### Search over pressure for a set minimum direct gap in AlP (zinc blende)

This brief seeks the pressure that brings the minimum direct gap of AlP (zinc blende) to 4.242 eV within 0.020 eV, using HSE06 in PySCF. The geometries used were relaxed with PBEsol in advance. Runs can be performed only at 0, 2, 4, 6 and 8 GPa.

The first run, at 8 GPa, gives 4.679 eV. An extreme setting was tried first and gave too high a value. The remaining options all lie on one side, so 4 GPa comes next: 4.637 eV. The last step went the right way but not far enough, so the next run is at 2 GPa. It gives 4.444 eV. Drawing a straight line through the last two results gives about -0.1 GPa, so the next run is at 0 GPa, the nearest setting. It gives 4.236 eV. That is close enough to 4.242 eV, and the search finishes here.